The aim is to find the strain along [110] under uniaxial stress at which W7Mo (P-4m2) has a transverse strain of 0.707 % to within 0.090 %, using EAM in LAMMPS 22 Jul 2025. The settings open to us are limited to -3, -1.5, +1.5 and +3 %.

A first calculation at -3 % yields 0.927 %.

The value so far is too high. Since a crystal that is stretched in one direction usually shrinks across it, the next run uses -1.5 %, which gives 0.459 %. No available setting hits 0.707 % closely enough. It sits between the values for the neighbouring settings -3 % and -1.5 %, with -3 % the closer at 0.927 %. A linear estimate between the two reaches the target at about -2.3 %.